To find the pressure at which the lattice parameter a of MnCd2Rh (Heusler) comes to 6.4606 Å, give or take 0.0050 Å, I did a series of PBE runs in Quantum ESPRESSO. Runs are possible at 0, 1.5, 3, 4.5 and 6 GPa and at no other settings.

I started at 6 GPa, which gives 6.3863 Å. The result so far is too low. Since pressure usually shortens the lattice parameters, I moved to 4.5 GPa, which gives 6.4106 Å. Drawing a straight line through the last two results puts the target near 1.4 GPa. So next is 1.5 GPa, giving 6.4640 Å. This lies within the tolerance, which ends the search after three runs.